At which pressure does the lattice parameter a of HfSn3Se8 (Pm-3m) come to 6.455 Å, within 0.010 Å? Calculations with PBEsol in VASP answer the question. For this question, the data set offers runs at 0, 2, 4 and 8 GPa and nowhere else.

A first run at 4 GPa returns 6.555 Å.

The value so far is too high. Since pressure usually shortens the lattice parameters, the search moves to 8 GPa, which gives 6.454 Å. The result is close enough to the target, and no further run is needed.